Tuning the volume per atom of MgZn5O6 (R3) by biaxial strain in the (0001) plane

Using LAMMPS 22 Jul 2025 with rigid-ion Morse, we searched for the biaxial strain in the (0001) plane that brought the volume per atom of MgZn5O6 (R3) to 11.52 Å³, within a tolerance of 0.01 Å³. Only the settings -2, -1, 0, +1 and +2 % were available for the calculations.

The first run, at 0 %, gave 11.70 Å³. The result was too high, so the next setting was taken on the side indicated by the relation that stretching a crystal usually gives it more volume. −1 % was then calculated, giving 11.62 Å³. A linear estimate based on the last two runs gave about −2.2 %, and the next calculation was made at the nearest setting, −2 %. It gave 11.52 Å³. The target of 11.52 Å³ was thus met within the tolerance, and no further runs were made.